Searching among crystals that contain aluminium for a target minimum direct gap

The aim is to find which of 13 crystals that contain aluminium has a minimum direct gap of 1.0 eV, within 0.1 eV. The minimum direct gap is calculated for one candidate at a time with PBEsol in VASP 6.6.1. Earlier calculations give the following values of formation energy for the candidates.

```
candidate,formation energy (eV/atom)
Sc3Zn2AlO8 (R-3m),-2.90
HfTiAl4O10 (Amm2),-3.19
Al3BN4 (Pm),-1.28
AlGa5Sb6 (Cm),-0.12
LaYAl2Se6 (R32),-1.26
Sc2Zn2AlGaO8 (Pm),-2.63
AlIn4N5 (I4/mmm),-0.06
Al2CS (P-4m2),-0.53
AlGaS5 (I-4),-0.52
Zn4AlInO7 (P6_3/mmc),-1.83
Al4BiSbP2 (Pmm2),-0.20
Al5Ga2InAs6P2 (Pm),-0.39
Al2GaInBN5 (R3m),-0.69
```

The next candidate was chosen using a trend from earlier results for crystals that contain aluminium: a higher formation energy mostly goes with a smaller minimum direct gap.

AlGaS5 is calculated first, with a result of 2.1 eV.

Too high, so a crystal with a higher formation energy is tried: AlIn4N5, at −0.06 eV/atom, which gives 1.0 eV.

The result matches the target of 1.0 eV within the tolerance, so this crystal is the one sought.